Goal: find the biaxial strain in the (010) plane that gives CdHg3O4 (Pm) a band gap of 0.51 eV, to within 0.01 eV. Each run is an rVV10 calculation in the unnamed code. The search is limited to -2, -1, 0, +1 and +2 %. Runs at other settings are not possible.

At −2 %, the first run gives 0.57 eV.

After a first run at the end of the range that came out too high, only one direction is left. 0 % gives 0.45 eV.

A straight line through the last two runs reaches the target near −1.0 %. The closest available setting is −1 %, which gives 0.51 eV.

The run at −1 % gives 0.51 eV, which meets the target of 0.51 eV. In all, three runs were needed.